## Finding the biaxial strain in the (001) plane at which IrRuO4 (P2_1/c) reaches a target mean nearest-neighbour distance

The aim of this search is to find the biaxial strain in the (001) plane at which the mean nearest-neighbour distance of IrRuO4 (P2_1/c) reaches 2.008 Å, within 0.002 Å. Each setting is checked by a calculation with MACE-MPA-0 in MACE. Calculations are limited to a fixed set of settings, namely -4.5, -3, -1.5 and 0 %.

Starting at 0 %, the workflow obtains 2.019 Å. It is known that stretching a crystal usually moves its atoms apart. With the value so far too high, the workflow continues on the side this indicates and calculates -3 %, which yields 1.996 Å. A straight line through the last two runs reaches the target at about -1.4 %. The nearest available setting is -1.5 %, which gives 2.007 Å. With this, the target of 2.008 Å is met within the tolerance, and no further runs are needed.